The share of Ge replaced by C is sought at which Ge (diamond) has a lattice parameter a of 5.68 Å (tolerance 0.10 Å). Runs are done with PBEsol in VASP 6.6.1. Only 0, 37.5, 50, 87.5 and 100 % are available as settings for the runs.

A first run at 100 % gives a value of 3.56 Å.

Setting 50 % was chosen next. The first run, at the end of the available range, had given a value below the target, which leaves only settings on one side. The run with 50 % gives 4.56 Å.

The value moved toward the target without reaching it. A run further on, at 37.5 %, yields 4.85 Å.

Fitting a straight line to the last two results puts the target near 2 %. A run at 0 %, the nearest available setting, yields 5.67 Å.

That meets the target of 5.68 Å within the set tolerance, so no further runs are needed.